Reaching a target mean nearest-neighbour distance in HfTiCd2O6 (R3) by varying the biaxial strain in the (0001) plane

Which biaxial strain in the (0001) plane gives HfTiCd2O6 (R3) a mean nearest-neighbour distance of 2.029 Å, within 0.002 Å? We find out by calculation with PET-OMat-S in UPET. Only the settings -1, 0, +1 and +2 % are open to us.

The starting point is 0 %. There the value is 2.034 Å. So far the value is too high. We know that stretching a crystal usually moves its atoms apart. The search therefore moves to -1 %. The result is 2.026 Å. The search ends without a match. Settings -1 % and 0 % sit next to each other. Their results enclose 2.029 Å. Neither is close enough. The best run is -1 %, giving 2.026 Å. A linear estimate places the target at about -0.6 %.